The aim was to find which of 11 crystals that contain magnesium had an elastic constant C44 of 11 GPa, within 2 GPa. The elastic constant C44 was calculated with PET-OMAD-S in UPET 0.3.1, one candidate at a time.

Earlier calculations had already given the volume per atom of every candidate. These values were as follows.

```json
[
  {"candidate": "MgCuPdSn (F-43m)", "volume per atom (Å³)": 16.02},
  {"candidate": "Mg2HgS3 (P3m1)", "volume per atom (Å³)": 23.43},
  {"candidate": "MgAl2Se2S2 (I4_1md)", "volume per atom (Å³)": 20.29},
  {"candidate": "MgAgPdSn (F-43m)", "volume per atom (Å³)": 17.43},
  {"candidate": "Mg3Pt2 (P6_3/mmc)", "volume per atom (Å³)": 19.63},
  {"candidate": "LiMgPdSn (F-43m)", "volume per atom (Å³)": 16.58},
  {"candidate": "Mg3ScB8 (P6/mmm)", "volume per atom (Å³)": 9.55},
  {"candidate": "MgZn2Cu (P4/mmm)", "volume per atom (Å³)": 14.44},
  {"candidate": "BaMg2 (P6_3/mmc)", "volume per atom (Å³)": 32.44},
  {"candidate": "MgNi3C (Pm-3m)", "volume per atom (Å³)": 10.73},
  {"candidate": "Mg6GaSb (P-6m2)", "volume per atom (Å³)": 21.40}
]
```

For crystals that contain magnesium, earlier results showed that the elastic constant C44 was mostly lower where the volume per atom was larger. The search made use of this. MgAl2Se2S2 was calculated first and gave 33 GPa. This was too high, so a crystal with a larger volume per atom came next: Mg6GaSb, with 21.40 Å³. It gave 10 GPa. With this result, the crystal that had been sought was found after two runs.